Among 11 crystals that contain bismuth, one with a band gap of 1.5 eV, within 0.1 eV, is sought. The band gap is calculated for one candidate at a time at the PBE level with GPAW. The mean nearest-neighbour distance of each candidate, as known from earlier calculations, is listed in the following table.

| candidate | mean nearest-neighbour distance (Å) |
|---|---|
| LuYAu2Bi4 (P4mm) | 3.136 |
| CsMnBi (P4/nmm) | 3.182 |
| Bi2O3 (R-3c) | 2.275 |
| SrCaFe2Bi4 (P4mm) | 3.022 |
| Ba2TaBiO6 (C2/m) | 2.191 |
| Na2Sr6BiSbO12 (R-3) | 2.227 |
| InBi (P4/nmm) | 3.167 |
| GaInBi2 (R-3m) | 3.031 |
| Fe2BiP (P-6m2) | 2.418 |
| YPb2BiO6 (Fm-3m) | 2.288 |
| ScBi (rock salt) | 3.013 |

For crystals that contain bismuth, it is known from earlier results that the band gap is mostly smaller where the mean nearest-neighbour distance is larger. This relation is applied when candidates are chosen.

For GaInBi2, chosen as the starting candidate, the band gap is found to be 0.0 eV.

The result lies below the target, and the next candidate is therefore Fe2BiP, whose mean nearest-neighbour distance is smaller at 2.418 Å. A value of 0.0 eV is obtained.

A smaller mean nearest-neighbour distance is sought next because the value is too low, and Ba2TaBiO6, with a mean nearest-neighbour distance of 2.191 Å, gives 2.5 eV.

A linear estimate from the last two results puts the target near a mean nearest-neighbour distance of 2.282 Å. The nearest remaining candidate, YPb2BiO6, with 2.288 Å, yields 2.0 eV.

The search was concluded without a match. Based on the results obtained and the selection rule applied, the sought crystal is expected to have a mean nearest-neighbour distance between 2.288 Å and 2.418 Å, but no untried candidate falls within this interval. The closest result, 2.0 eV, was obtained for YPb2BiO6.